Finding the thickness of a film with (11-20) faces that gives Mg2AsI (R3m) a chosen band gap

At what thickness of a film with (11-20) faces does the band gap of Mg2AsI (R3m) reach 1.330 eV, to within 0.010 eV? We answer this with calculations using PW91 in Quantum ESPRESSO. We did not relax the structures with the same method: that step had already been done with PBE. Only the settings 4.5, 6.7, 8.9 and 11.2 Å are open to calculation, and no values in between can be tried.

At 4.5 Å, the starting point, the result is 1.894 eV. An extreme setting was used first, and it produced a value above what we want. The search can only go one way from there. The next run, with 6.7 Å, gives 1.370 eV.

The last step went the right way but not far enough, so we go on to 8.9 Å. This gives 1.336 eV. This is within the tolerance, and the search ends here after three runs.